Matching a target effective electron mass within a set of crystals of three elements

Among 11 crystals of three elements, one with an effective electron mass of 4.554 mₑ ± 0.020 mₑ is sought. Each candidate is calculated in turn, using TASK in GPAW. All crystal structures come from a prior relaxation with r2SCAN.

The band gap of each candidate is known from earlier calculations:

<table>
<tr><th>candidate</th><th>band gap (eV)</th></tr>
<tr><td>SrAl2Bi2 (P6_3/mmc)</td><td>0.49</td></tr>
<tr><td>CaMgSe2 (C2/m)</td><td>4.26</td></tr>
<tr><td>Al2SbAs (Pmn2_1)</td><td>1.74</td></tr>
<tr><td>LiMgSb (P6_3mc)</td><td>2.28</td></tr>
<tr><td>AgBSe2 (I-42d)</td><td>2.77</td></tr>
<tr><td>CsLaS2 (R-3m)</td><td>3.94</td></tr>
<tr><td>AlAuSe2 (I-42d)</td><td>1.31</td></tr>
<tr><td>Ca2ZnP2 (I4/mmm)</td><td>1.22</td></tr>
<tr><td>TiSiO4 (F-43m)</td><td>5.07</td></tr>
<tr><td>CsBiTe2 (R-3m)</td><td>1.85</td></tr>
<tr><td>LiGaSe2 (I-42d)</td><td>3.64</td></tr>
</table>

The choice relies on earlier results for crystals of three elements: where the band gap is larger, the effective electron mass is mostly larger.

1. Candidate 1, CsBiTe2: effective electron mass 0.215 mₑ.
2. Below target. TiSiO4, whose band gap is larger at 5.07 eV, gives 4.550 mₑ.

This is the crystal that was sought. The search ends.